Target band gap for Si6Ge3Sn3N16 (P1): search over biaxial strain in the (010) plane

Calculations with PBEsol in GPAW are used to determine the biaxial strain in the (010) plane at which the band gap of Si6Ge3Sn3N16 (P1) equals 2.651 eV, within 0.005 eV. Runs can be performed at -2.25, -1.5, -0.75 and 0 %, and at no other setting.

Starting at −1.5 %, the calculation returns 2.627 eV. Being too low, and with the direction not yet known from one run, the result calls for a second run at 0 %. This gives 2.540 eV. The linear estimate from the last two runs is about −1.91 %. The run is made at −2.25 %, the nearest available setting, and gives 2.648 eV. This lies within the tolerance of the target value, and the search ends here.